**Adjusting the biaxial strain in the (001) plane to obtain a target volume per atom for BAs (zinc blende)**

The question addressed here was at which biaxial strain in the (001) plane the volume per atom of BAs (zinc blende) would equal 14.49 Å³ to within 0.02 Å³. It was answered with PBE calculations in CP2K 2026.2. The grid of settings comprised 0, +0.75, +1.5 and +2.25 % only.

A first calculation was made at 0 % and gave 14.00 Å³.

Because stretching a crystal usually gives it more volume, and the result up to that point was too low, +1.5 % was chosen next. It gave 14.32 Å³.

A linear estimate from the last two runs placed the target near +2.30 %, so the next run was made at +2.25 %, the closest available setting. It gave 14.48 Å³.

This was within the tolerance, and the search ended.